### Finding the biaxial strain in the (110) plane that gives Sr2ZrTiO6 (I4/m) a target strain normal to the plane

The question addressed here is what biaxial strain in the (110) plane gives Sr2ZrTiO6 (I4/m) a strain normal to the plane of 1.922 %, to within 0.200 %. Each step is a calculation with PBEsol, carried out in VASP. The available settings are limited to -3, -1.5, +1.5 and +3 %.

The first run, at +3 %, gives -1.593 %.
The value so far is too low. Since a crystal that is stretched in a plane usually gets thinner across it, the next run used -1.5 %, which gave 0.959 %.
From a linear estimate the target should lie at roughly -3.2 %. The run is made at -3 %, the closest available setting, and returns 2.010 %.
That lies close enough to 1.922 %, and the search stops after three runs.